The aim is to find, among 14 sheets that contain tellurium, a crystal whose electron affinity is 4.42 eV to within 0.03 eV. The electron affinity was computed with r2SCAN+rVV10 in VASP, one candidate at a time. The geometries entering these calculations come from a prior relaxation with rev-vdW-DF2. Earlier calculations give the band gap of every candidate. These values are collected in the table below.

```
candidate                             form  band gap (eV)
SnBiSbTe4                         2 layers          0.564
WMoTe4                        single layer          1.205
Sb4Te5Se                          2 layers          0.468
WTe2                              3 layers          1.047
CrSiTe3                       single layer          0.757
Sn2TeSe                       single layer          0.864
MoTe2        turned 180°, Te over a hollow          1.185
Sn2BiSb3Te8                       2 layers          0.501
PbBi2Te4                      single layer          1.319
PbSb2Te4                          2 layers          0.517
WTeSe                         single layer          1.298
Mo2Te3Se                          2 layers          0.951
GeSnBi4Te8                    single layer          0.892
FePTe3                        single layer          0.364
```

For sheets that contain tellurium, earlier results indicate that the electron affinity is mostly smaller where the band gap is larger. The choice of candidates follows this trend.

A first calculation for MoTe2 gives 3.86 eV. This is below the target, so we turned to CrSiTe3, whose band gap of 0.757 eV is smaller. Its result is 4.42 eV. This crystal satisfies the target of 4.42 eV, which ends the search.